This search asks which of 14 films that contain germanium reaches an ionisation energy of 5.5 eV, within 0.1 eV. We use WC in SIESTA and calculate one candidate at a time. Keep in mind that a different method, PBEsol, was used to relax the crystal structures before these calculations were done.

Earlier calculations already give the band gap of each candidate, as listed in the following table.

```
candidate,crystal structure,film,band gap (eV)
ZrPtGe(110),half-Heusler,10.8 Å,0.2
Ge3N4(0001),P6_3/m,6.2 Å,1.2
SnGeSiC(11-20),R3m,3.7 Å,0.8
SiGe2Cl(001),–,"10 Å, H-capped, Cl at the surface",0.7
SiGe2Br(001),–,"10 Å, H-capped, Br at the surface",0.7
SiGe2Sn(11-20),P3m1,"6.2 Å, H-capped",1.9
SiGe(0001),R-3m,"19.2 Å, H-capped",0.8
HfGeO4(001),P2/c,4.9 Å,2.6
GeSn2Te2Se(11-20),P3m1,6.4 Å,0.4
Li4SiGeO6(010),Cm,4.7 Å,4.1
Ge5Sn(010),Imm2,"6.2 Å, H-capped",0.7
Al2Ga2GeO8(001),C2/m,7.6 Å,1.2
SiGeN2O(001),P2_1,19.2 Å,2.8
SiGe2H(001),–,"10 Å, H-capped, H at the surface",0.9
```

To choose among the candidates, we relied on a trend seen in earlier results for films that contain germanium: a larger band gap mostly goes with a higher ionisation energy. The calculation for SiGe(0001), the first candidate, gives 4.4 eV. That lies below the target, so we move to SiGe2Sn(11-20), which has a larger band gap of 1.9 eV. The calculation gives 4.9 eV. From a linear estimate based on the last two results, a band gap of about 3.2 eV should reach the target. The best match left is SiGeN2O(001), at 2.8 eV, which gives 6.4 eV. A straight line through the last two results puts the target at a band gap of about 2.3 eV. Of the candidates left, HfGeO4(001) comes nearest, with 2.6 eV, and it gives 5.5 eV. That matches the target of 5.5 eV, and so this crystal is the one sought. The search took four runs in total.